Finding the biaxial strain in the (0001) plane that gives Ti4MoN5 (R-3m) a wanted volume per atom

At which biaxial strain in the (0001) plane does the volume per atom of Ti4MoN5 (R-3m) reach 9.91 Å³, within 0.02 Å³? We answer this with PBE calculations in VASP 6.6.1. Keep in mind that runs can be done at -2, -1, 0, +1 and +2 % and nowhere in between.

The search begins at +1 %, which gives 9.81 Å³.

The current value is too low. Since stretching a crystal usually gives it more volume, we choose +2 %, and the result is 9.92 Å³. That is close enough to 9.91 Å³, so we stop.